# Screening crystals of space group P6_3mc for their density

Which of 9 crystals of space group P6_3mc has a density of 4.991 g/cm³, within 0.100 g/cm³? To find out, the density is calculated with r2SCAN in GPAW 26.7.0 for one candidate at a time.

As a guide, the following table lists the known mean atomic mass of each candidate.

| candidate | mean atomic mass (u) |
|---|---|
| TiNbAlC | 44.9 |
| ZnPbSe2 | 107.6 |
| NaSnN | 51.9 |
| AlGa2N3 | 34.7 |
| NaMgP | 26.1 |
| NaMgSb | 56.4 |
| ZnTe | 96.5 |
| ZnHgSe2 | 106.0 |
| ZnSe | 72.2 |

We know from earlier results that, within crystals of space group P6_3mc, a higher mean atomic mass usually comes with a higher density, and we let this guide the choice.

For NaMgP, the first candidate, the calculation yields 1.742 g/cm³.

The result lies below the target, and we therefore turn to a crystal with a higher mean atomic mass: ZnTe, whose mean atomic mass is 96.5 u. It gives 5.671 g/cm³.

This is too high, so the next candidate should have a lower mean atomic mass. We take ZnSe, with a mean atomic mass of 72.2 u, and obtain 5.313 g/cm³.

Drawing a straight line through the last two results, we expect the target near a mean atomic mass of 50.3 u. The closest remaining candidate is NaSnN (51.9 u), which yields 4.958 g/cm³.

This crystal therefore meets the target of 4.991 g/cm³ within the tolerance, and the search ends after four runs.